### Progress report: searching point defects in crystals that contain selenium for a chosen change in volume per atom

Which of the 13 point defects in crystals that contain selenium reaches a change in volume per atom of −1.243 %, within 0.100 %? We answer this by calculating candidates one at a time with Stillinger-Weber in LAMMPS.

Earlier calculations already give the distance to the site's neighbours for every candidate. These values are collected here.

```
candidate   crystal structure                      defect  mean distance to neighbours (Å)
Cd4Hg2SeS5                 Cm  Te-doped, cell of 36 atoms                            2.724
CdSe                 wurtzite                    6.25% Zn                            2.500
ZnCd3Se4                P-43m   S-doped, cell of 32 atoms                            2.510
Zn2Cd2SeS3               P3m1  Hg-doped, cell of 32 atoms                            2.535
Cd2SeS                   P3m1  Te-doped, cell of 36 atoms                            2.725
Zn2Hg2SeS3               P3m1  Cd-doped, cell of 48 atoms                            2.559
CdHgSeS                   R3m  Te-doped, cell of 28 atoms                            2.734
Hg3Te2Se                I-4m2   S-doped, cell of 30 atoms                            2.575
Zn4CdTe4Se               Imm2  Hg-doped, cell of 50 atoms                            2.705
Zn2HgSeS2                P3m1  Te-doped, cell of 36 atoms                            2.707
Cd8Te3Se5                  Cm   S-doped, cell of 32 atoms                            2.585
HgSe              zinc blende   S-doped, cell of 54 atoms                            2.557
HgCdSe2                  P3m1  Zn-doped, cell of 32 atoms                            2.506
```

Within point defects in crystals that contain selenium, earlier results link a larger distance to the site's neighbours to a larger change in volume per atom in most cases. This relation shapes the choice of candidates. The first candidate is S-doped Cd8Te3Se5, and its change in volume per atom comes out as −0.663 %. The target lies lower, so we went to a crystal with a smaller distance to the site's neighbours: Hg-doped Zn2Cd2SeS3, at 2.535 Å, which gives 1.649 %. This is a step away from the target. Hg-doped Zn2Cd2SeS3 does not follow the rule of thumb, so the distance to the site's neighbours cannot be the whole story. Since the value is too high, we picked CdSe with 6.25% Zn, which has a smaller distance to the site's neighbours of 2.500 Å. The result is −1.180 %. This crystal meets the target within the tolerance, so no further candidates were needed after three runs.